Goal: find the biaxial strain in the (001) plane at which the mean nearest-neighbour distance of BaTiO3 (cubic perovskite) reaches 2.1656 Å, within 0.0020 Å. We run PBE calculations in GPAW 26.7.0. We can run the calculations only at -1.6, -0.8, 0, +0.8 and +1.6 %.

Starting point 0 %. Result: 2.1816 Å. We know that stretching a crystal usually moves its atoms apart. With the value too high, the next setting is -0.8 %, and it returns 2.1698 Å. The value moves toward the target but does not reach it, so we go further to -1.6 %: 2.1580 Å. The target of 2.1656 Å lies between the results for -1.6 % and -0.8 %, which are neighbouring settings, but neither result falls within the tolerance. The closest is -0.8 %, with 2.1698 Å. A straight line between the two results reaches the target at about -1.08 %. The search ends without a match.